Finding the shear strain between [100] and [001] at which Cu2ZnSnSe4 (I-4) reaches a set band gap

Which shear strain between [100] and [001] brings the band gap of Cu2ZnSnSe4 (I-4) to 0.704 eV, within 0.005 eV? Calculations with HSEsol, done in VASP 6.6.1, settle this. The structures used here come from a relaxation with r2SCAN. That step came first. The available settings are 0, +1.5, +3 and +4.5 %. No other setting can be run.

The first run, at +4.5 %, gives 0.604 eV. The value from the first run is too low. That run used an extreme setting, so only one direction is left. We take +1.5 % next. The result is 0.682 eV. From the last two runs, a straight line puts the target at about +0.7 %. At 0 %, the closest setting, the run gives 0.707 eV. This is close enough. The search stops.

Each run described above appears in the table, in the order in which it was made.

| strain (%) | band gap (eV) |
|---|---|
| 4.5 | 0.604 |
| 1.5 | 0.682 |
| 0 | 0.707 |